# Choice of the strain along [001] under uniaxial stress for a prescribed volume per atom of Hf2Ti3N5 (C2/m)

At which strain along [001] under uniaxial stress does Hf2Ti3N5 (C2/m) attain a volume per atom of 10.619 Å³ (tolerance 0.006 Å³)? This is addressed with PBE calculations performed in VASP. Calculations are available only at the following settings: 0, +0.75, +1.5 and +2.25 %.

The search starts at 0 %, giving 10.545 Å³.

The current value is too low. Since stretching a crystal usually gives it more volume, the next run uses +1.5 % and gives 10.620 Å³.

The target of 10.619 Å³ is thus reached within tolerance after two runs.